Which of these 9 crystals that contain tungsten has a Drude plasma energy of 4.18 eV, within 0.10 eV? We calculate the Drude plasma energy one candidate at a time with PBEsol in VASP.

For each candidate, the volume per atom is already known from earlier calculations, as listed here.

```json
[
  {"candidate": "TiWGe4 (P4/mmm)", "volume per atom (Å³)": 15.203},
  {"candidate": "TiW2N3 (P-6m2)", "volume per atom (Å³)": 9.883},
  {"candidate": "W2Mo3 (I4/mmm)", "volume per atom (Å³)": 15.490},
  {"candidate": "AlWAsC (P3m1)", "volume per atom (Å³)": 15.862},
  {"candidate": "TaRhW2 (P4/mmm)", "volume per atom (Å³)": 15.745},
  {"candidate": "CoRu2W (P4/mmm)", "volume per atom (Å³)": 13.055},
  {"candidate": "TiCuW2 (R3m)", "volume per atom (Å³)": 15.113},
  {"candidate": "TaNbW2 (P4mm)", "volume per atom (Å³)": 16.512},
  {"candidate": "PtIrW2 (Pmm2)", "volume per atom (Å³)": 14.880}
]
```

We can use what is known for crystals that contain tungsten. In earlier results, those with a larger volume per atom mostly had a higher Drude plasma energy, so that is how we pick.

Starting with TiCuW2, we get 4.86 eV. That is too high, so the next pick has a smaller volume per atom: PtIrW2, at 14.880 Å³. It gives 5.38 eV. The result for PtIrW2 moved away from the target, against the rule of thumb, so volume per atom is not all that counts. We continue. Since that is too high, we choose CoRu2W, with a smaller volume per atom of 13.055 Å³, and obtain 5.87 eV. CoRu2W went the wrong way despite its volume per atom. So volume per atom alone does not decide it, and the search goes on. Since that is too high, we choose TiW2N3, with a smaller volume per atom of 9.883 Å³, and obtain 4.22 eV. That is close enough to 4.18 eV. This crystal is the answer, and the search took four runs.